## Picking a crystal by its c-axis phonon-limited resistivity at 300 K from crystals that contain aluminium

Our task is to find, among 9 crystals that contain aluminium, a crystal whose c-axis phonon-limited resistivity at 300 K is 9.2 μΩ cm, within 0.6 μΩ cm. We use PBEsol in the unnamed plane-wave code and calculate one candidate after another.

Each candidate's Drude plasma energy is known from earlier calculations, as shown in this table:

```
candidate          Drude plasma energy (eV)
Al2Cu (P-3m1)                         7.559
Al3Pt2 (P-3m1)                        5.434
AlB2 (P6/mmm)                         9.040
TaAl3 (P4/mmm)                        5.699
Al3NiRu2 (P-3m1)                      5.007
Ta2Al3Pt (R-3m)                       3.906
TiAlNiRu (P4mm)                       3.615
Al2Cu (CdI2 type)                     7.613
TiAl3 (I4/mmm)                        4.245
```

Here is a helpful pattern from earlier results: among crystals that contain aluminium, the c-axis phonon-limited resistivity at 300 K mostly falls as the Drude plasma energy rises. So we let the Drude plasma energy guide our choice.

Our first candidate, TaAl3, gives 19.2 μΩ cm.

The value is above the target. We move to a higher Drude plasma energy and pick Al2Cu (CdI2 type), with 7.613 eV, which gives 8.5 μΩ cm.

If we draw a straight line through the last two results, the target falls at a Drude plasma energy of about 7.488 eV. The closest remaining candidate is Al2Cu (P-3m1) (7.559 eV), which gives 9.2 μΩ cm.

This is the one we were after, with the target of 9.2 μΩ cm met, and the search ends after three runs.